# The volume per atom of crystals that contain sulfur: looking for a match

Among 11 crystals that contain sulfur, we are looking for one whose volume per atom is 17.992 Å³, to within 0.400 Å³. Each candidate is calculated in turn with PBE+D2 in Quantum ESPRESSO.

For every candidate, the mean atomic mass is known in advance and listed below.

```
candidate            mean atomic mass (u)
FeS (NiAs type)                        44
MnS (rock salt)                        43
MoS2 (P6_3/mmc)                        53
Mg2ZnCdS4 (P4mm)                       44
FeS (rock salt)                        44
Sc2Ge2S5 (P-3m1)                       44
ZrS2 (CdI2 type)                       52
CdS (rock salt)                        72
NiS (NiAs type)                        45
MoTeS (R3m)                            85
Rb2S (antifluorite)                    68
```

Earlier results show that, for crystals that contain sulfur, the volume per atom is mostly larger where the mean atomic mass is higher. This is the rule we use to pick candidates.

Starting with NiS, we find a volume per atom of 12.996 Å³.

The result is below the target. We therefore move to a higher mean atomic mass and try MoS2 (53 u), which gives 18.253 Å³.

So this crystal is the one we were searching for, and we can stop here.